The question is which of 10 point defects in crystals that contain zinc has a maximum gap near the Fermi level of 1.9 eV, within 0.1 eV. The maximum gap near the Fermi level is calculated with PBEsol in VASP 6.6.1, one candidate at a time. The table below lists the candidates together with their distance to the site's neighbours, taken from earlier calculations.

```
candidate   crystal structure                                           defect  mean distance to neighbours (Å)
MgZnCdTe3              P6_3mc                       Cl-doped, cell of 36 atoms                             2.91
ZnH8Br2N4                C2/m                       Si-doped, cell of 30 atoms                             1.49
Zn2Cd3Te5                 R3m                       Pb-doped, cell of 30 atoms                             3.04
ZnCd4Te5                  R3m                       As-doped, cell of 30 atoms                             2.53
YZnGaO4                   R3m                       Al-doped, cell of 28 atoms                             1.85
ZnS                      Imm2  25% P, +0.75% biaxial strain in the (110) plane                             2.30
MgZn3O4                Pmc2_1                                          6.25% N                             1.98
Zn2Sn2AsP3                 C2   8.33% S, −1% biaxial strain in the (010) plane                             2.51
Mg4ZnO5                  C2/m                       Al-doped, cell of 30 atoms                             1.98
Mg3ZnSn2O8               R-3m                       Al-doped, cell of 28 atoms                             1.83
```

The choice was guided by earlier results for point defects in crystals that contain zinc, in which a larger distance to the site's neighbours usually accompanied a smaller maximum gap near the Fermi level.

Starting with Al-doped Mg4ZnO5, the calculation gives a maximum gap near the Fermi level of 3.1 eV.

As the value is above the target, As-doped ZnCd4Te5 is chosen next for its larger distance to the site's neighbours of 2.53 Å, and it gives 0.6 eV.

From the last two results, a linear estimate points to a distance to the site's neighbours of about 2.24 Å. Among the crystals not yet calculated, ZnS with 25% P lies nearest, at 2.30 Å, and gives 1.9 eV.

Its result meets the target of 1.9 eV within the tolerance, which identifies it as the crystal sought.